We want the thickness of a film with (110) faces at which the density of states near the Fermi level of MoSi2 (I4/mmm) reaches 0.52 states/eV per atom, within 0.02 states/eV per atom. LDA calculations in CP2K answer this. The runs exist for 4.6, 6.8, 9.1 and 11.4 Å, and for no other settings.

We start at 4.6 Å. The result is 0.70 states/eV per atom. The first run used a setting at one end of the range and gave a value that is too high. Only settings on one side remain. The next run therefore uses 9.1 Å, which gives 0.42 states/eV per atom. Between 4.6 Å and 9.1 Å the value crosses the target. At 6.8 Å, inside this range, we find 0.53 states/eV per atom. We are within the tolerance now, and the search stops after three runs.